In this exercise we look for the pressure at which AlB7P8 (Pmm2) has a lattice parameter a of 3.263 Å, within 0.001 Å. The calculations are done with r2SCAN+D3(BJ) in VASP. We are restricted to the settings 0, 1, 2 and 4 GPa, and no other runs can be performed.

A first calculation at 4 GPa yields 3.245 Å. At this stage the value is too low. It is known that pressure usually shortens the lattice parameters, and so the setting 2 GPa should bring the value closer to the target. The run gives 3.257 Å. If the last two results are joined by a straight line, the target falls at about 1.0 GPa. We calculate at 1 GPa, the available setting nearest to it, and get 3.264 Å. This falls within the tolerance, and with it the search ends after three runs in all.

The following table brings the runs together in the order in which they were made, so the steps of the exercise can be followed at a glance.

| pressure (GPa) | a (Å) |
|---|---|
| 4 | 3.245 |
| 2 | 3.257 |
| 1 | 3.264 |